Among 8 crystals that contain hafnium, one is wanted with an effective hole mass of 0.61 mₑ, give or take 0.06 mₑ. The effective hole mass comes from revPBE calculations in GPAW, run for one candidate at a time. Before these calculations, all structures had been relaxed with PBE.

Here are the candidates together with their band gap, as found in earlier calculations.

\begin{tabular}{lrr}
\hline
candidate & structure & band gap (eV) \\
\hline
ZrHf2SnO8 & I-42m & 3.6 \\
Zr3HfS8 & I-42m & 0.9 \\
HfGeO4 & P2\_1/c & 2.4 \\
ZrHfTi2Pb4O12 & Imm2 & 2.3 \\
Zr3HfS8 & P-4m2 & 0.8 \\
MgHfO3 & C2/m & 3.9 \\
HfTiS4 & P-4m2 & 0.3 \\
HfSiC2 & P3m1 & 1.1 \\
\hline
\end{tabular}

Among crystals that contain hafnium, a larger band gap has mostly gone with a larger effective hole mass in earlier results. That is a useful guide for picking the next candidate.

A first calculation for ZrHf2SnO8 yields an effective hole mass of 1.53 mₑ.

Too high. Moving to a smaller band gap, the next choice is ZrHfTi2Pb4O12 (2.3 eV), which yields 0.60 mₑ.

This crystal is within the tolerance, and the search is complete.